### The electron affinity of films with (110) faces: a screening study

Which of 14 films with (110) faces has an electron affinity of 1.8 eV, within 0.2 eV? We calculate the electron affinity with PBEsol in GPAW, one candidate at a time.

From earlier calculations we already know the band gap of every candidate, as the following table shows.

| candidate | crystal structure | film | band gap (eV) |
|---|---|---|---|
| AlN(110) | zinc blende | 10.8 Å | 2.56 |
| Hg2TeSe(110) | Pmc2_1 | 11.6 Å | 0.38 |
| ZnO(110) | zinc blende | 4.8 Å | 1.49 |
| C(110) | diamond | 13.8 Å, H-capped | 2.02 |
| Cd2TeSe(110) | – | 9 Å, Te at the surface | 1.22 |
| Li2S(110) | antifluorite | 8.1 Å | 3.53 |
| TiSiO4(110) | Imm2 | 14.6 Å | 0.85 |
| YAl2N3(110) | Cmc2_1 | 5.0 Å | 1.76 |
| GeS2(110) | I-42d | 13.8 Å | 1.97 |
| GaInS3(110) | C2/m | 11.0 Å | 0.31 |
| Sn(110) | diamond | 9.2 Å, H-capped | 0.58 |
| SiCO4(110) | C222_1 | 4.4 Å | 6.24 |
| KCl(110) | rock salt | 11.0 Å | 4.43 |
| Ge2N2O(110) | Cmc2_1 | 19.7 Å | 2.08 |

Among films with (110) faces, a larger band gap has mostly gone with a smaller electron affinity in earlier results. This guides which candidate to try next.

Starting with TiSiO4(110), we obtain 5.4 eV.

This is too high, so we move to a crystal with a larger band gap: KCl(110), with 4.43 eV. It gives 1.4 eV.

We next take Li2S(110), whose band gap of 3.53 eV is closest to the linear estimate of 4.07 eV from the last two results. It gives 1.8 eV.

With this result inside the tolerance, the search stops here, after three runs.